The question here is at which pressure the minimum direct gap of GaN (wurtzite) reaches 1.844 eV, within 0.020 eV. Calculations with PBEsol in CP2K answer it. One thing to be aware of is that the setting cannot be varied freely. Runs are possible at 0, 3, 6, 9 and 12 GPa and at no other values.

The first run, at 6 GPa, gives 1.897 eV. That is too high, and one run alone does not tell which way to go, so the second run is at 0 GPa. It gives 1.700 eV.

From the last two runs, a linear estimate gives about 4.4 GPa. Taking the nearest available setting, 3 GPa, the result is 1.802 eV. Neither 3 GPa nor 6 GPa gives a value within the tolerance, although the target of 1.844 eV lies between their results and they are adjacent settings. The closest is 3 GPa, with 1.802 eV. A linear estimate places the target at about 4.3 GPa.